### Searching crystals of three elements for a target minimum direct gap

Using PBE+D3(BJ) in Quantum ESPRESSO, we work through 11 crystals of three elements, one at a time, in search of a minimum direct gap of 0.81 eV within 0.20 eV.

The following table shows the formation energy of each candidate, taken from earlier calculations.

```
candidate         structure  formation energy (eV/atom)
Sn3Se2S4               C2/m                      −0.467
Mg2IBr3                P3m1                      −1.636
BiClO                P4/nmm                      −1.389
AlB5As6                Amm2                       0.517
RbGeBr3    cubic perovskite                      −1.307
CaHgCl4               P-4m2                      −1.559
ZnSnSe2                 R3m                      −0.397
Li4I3Cl                P3m1                      −1.541
GeAsSe                 Pnna                      −0.137
AlHO2                  Pnnm                      −2.324
InSb3Se6                R3m                      −0.328
```

Earlier results establish a rule that holds for crystals of three elements: as the formation energy rises, the minimum direct gap mostly falls. This rule steers the search.

We begin with GeAsSe, which gives 1.31 eV. The value exceeds the target, so we move to AlB5As6, whose formation energy of 0.517 eV/atom is higher. It gives 0.68 eV. This crystal is the one the search looks for, so it ends here.